For Al2Cu (P-3m1), which biaxial strain in the (0001) plane brings the strain normal to the plane to -0.81 %, within 0.10 %? Each trial is a WC calculation in GPAW. The available settings are -2, -1, +1 and +2 %. There are no runs at any other setting.

The first run is at -2 % and gives 1.15 %. Current value: too high. The physics says that a crystal that is stretched in a plane usually gets thinner across it, so the next setting is -1 %, and it yields 0.55 %.

A linear estimate from the last two runs gives about +1.3 %. The closest available setting is +1 %, and it gives -0.57 %. Closer, but not there yet. Further in the same direction, at +2 %, we get -1.19 %. No available setting hits -0.81 % within the tolerance. The two neighbours +1 % and +2 % bracket it, and of these +1 % is closer, at -0.57 %. Linear interpolation between them puts the target at about +1.4 %.